Matching a required minimum direct gap within crystals of three elements

The search covers 9 crystals of three elements, and ends when a candidate with a minimum direct gap of 3.4 eV, within 0.1 eV, is found. Each HSE06@PBE calculation is done in GPAW. The crystal structures were relaxed beforehand with PBEsol. The table below gives the known mean atomic mass of every candidate.

```
candidate  structure  mean atomic mass (u)
HfWO5         Pmn2_1                    63
Si3Ge4Sn       P-43m                    62
Ga2CdO4          I-4                    45
W3MoO12         P4mm                    52
Si4SnC5          I-4                    29
ZnCO3           R-3c                    25
MgCd4O5           Cm                    55
Ga7InP8         P3m1                    53
InAlN2        P4/mmm                    42
```

Candidates are picked using a trend seen in earlier results for crystals of three elements, where a higher mean atomic mass mostly goes with a smaller minimum direct gap.

1. The first calculation, for ZnCO3, gives a minimum direct gap of 6.9 eV.
2. The result exceeds the target, so a crystal with a higher mean atomic mass is needed. W3MoO12, with 52 u, gives 1.8 eV.
3. Drawing a straight line through the two latest results gives a mean atomic mass of about 44 u. Ga2CdO4, with 45 u, is the nearest of those remaining and gives 3.4 eV.

That matches the target of 3.4 eV, and the search stops after three runs.